**Screening crystals that contain niobium by density**

Which of 11 crystals that contain niobium comes to a density of 10.92 g/cm³, give or take 0.20 g/cm³? To find out, GFN1-xTB calculations in tblite are run for one candidate at a time.

Already known for all of them, the mean atomic mass is shown in the following table.

| candidate | mean atomic mass (u) |
|---|---|
| NbSi4C5 (P3m1) | 27 |
| TaNbW2S8 (Cmmm) | 75 |
| Nb3CoS6 (P6_322) | 53 |
| Nb2Se5 (I4/mmm) | 83 |
| NbWMo2S8 (P3m1) | 60 |
| TiNbPd14 (Cmmm) | 102 |
| NbWMoS6 (Cm) | 63 |
| TaNbMo2S8 (Imm2) | 60 |
| TiNbS4 (Cmmm) | 45 |
| Nb15Ga (Pm-3m) | 91 |
| NbW3SeS7 (Cm) | 79 |

The choice is guided by earlier results for crystals that contain niobium, in which the mean atomic mass and the density mostly rise together. The crystal NbWMo2S8 comes first, and its density turns out to be 5.85 g/cm³. As the result is too low, the search moves to a higher mean atomic mass and takes TiNbPd14 (102 u), which comes out at 10.91 g/cm³. This meets the target of 10.92 g/cm³ within the tolerance, so this crystal is the match, after two runs.